# Search over pressure for a target mean nearest-neighbour distance of Y2O3 (P-3m1)

For Y2O3 (P-3m1), the pressure is sought at which the mean nearest-neighbour distance equals 2.2797 Å to within 0.0020 Å. The runs were made in VASP with PBE. Only the settings 0, 2.5, 5 and 10 GPa are available for the runs.

A first run was made at 10 GPa, giving 2.2420 Å. The value obtained so far is too low. Since pressure usually brings the atoms closer together, the next run is made with 2.5 GPa, which gives 2.2697 Å. A straight line through the last two runs reaches the target at about -0.2 GPa. The nearest available setting, 0 GPa, was run next and gave 2.2803 Å. As the target is reached within the tolerance, the search is stopped. Three runs were made in all.